We search 12 crystals of space group F-43m that contain iron for a mean nearest-neighbour distance of 2.63 Å, within 0.02 Å, using PET-OMat-S calculations in UPET, one candidate after another. Known in advance is the mean atomic mass of each candidate, as listed here:

| candidate | mean atomic mass (u) |
|---|---|
| CrFeCoSi | 49 |
| ZnCrFeCo | 58 |
| AlGaFe4O8 | 32 |
| Ti4FeS8 | 39 |
| MnFeAgGe | 73 |
| YNbFe4 | 68 |
| GaFe4S8 | 42 |
| YHfFe4 | 82 |
| KLaTaFeO6 | 51 |
| SrCaTiFeO6 | 33 |
| SrCaFePbO6 | 49 |
| FeMo4S8 | 54 |

Earlier results for crystals of space group F-43m that contain iron show that those with a higher mean atomic mass mostly have a larger mean nearest-neighbour distance, and this guides the choice. First, ZnCrFeCo is calculated, giving 2.52 Å. Since the result is too low, we pick a crystal with a higher mean atomic mass, namely YNbFe4 (68 u), and get 2.62 Å. This crystal matches the target of 2.63 Å within the tolerance, so it is the one we were looking for.